# Selecting from crystals of space group P4/mmm by band gap

We search 12 crystals of space group P4/mmm for one with a band gap of 1.59 eV to within 0.20 eV. Candidates are calculated one after another using PBE+D3(BJ) in CP2K 2026.2. All structures used here were relaxed beforehand with PBEsol.

The table below lists the known mean atomic mass of every candidate.

```
candidate  mean atomic mass (u)
SrCdF4                     46.0
RbBr2Cl                    70.2
KBr2Cl                     58.6
SrCaF4                     33.9
SrAl2Ag                    62.4
Ca6AsPN2                   37.4
Mg6SbPN2                   32.7
Cs2LiGaI6                 110.4
NaBr2Cl                    54.6
SrZnF4                     38.2
Sr6SbPN2                   70.6
Cs2LiInI6                 114.9
```

For crystals of space group P4/mmm, earlier results indicate that the band gap is mostly smaller when the mean atomic mass is higher. The search makes use of this. The search begins with SrZnF4. Its band gap is 4.08 eV. Because this is too high, the search moves to RbBr2Cl, a crystal with a higher mean atomic mass of 70.2 u. Its result is 1.52 eV. The search thus ends with this crystal, which meets the target within the tolerance.